At which pressure does the lattice parameter a of RbLuAsI (R3m) reach 4.287 Å, within 0.008 Å? This is determined by calculations with MACE-MPA-0 in MACE 0.3.16. Runs are possible only at the following settings: 0, 1, 2 and 4 GPa.

At 0 GPa, 4.345 Å is obtained.
The value so far is too high. Since pressure usually shortens the lattice parameters, the next setting was taken on the side this indicates: 1 GPa, which gave 4.304 Å.
The last step went the right way but not far enough, so 4 GPa is tried next. It gives 4.202 Å.
The target lies between the results at 1 GPa and 4 GPa, so 2 GPa is taken next. It gives 4.266 Å.
The target of 4.287 Å is bracketed by the results for 1 GPa and 2 GPa, and these settings are neighbours, but both results are outside the tolerance. The search therefore ends without a setting. The closest result is 4.304 Å, obtained with 1 GPa. A straight line between the two results gives about 1.4 GPa.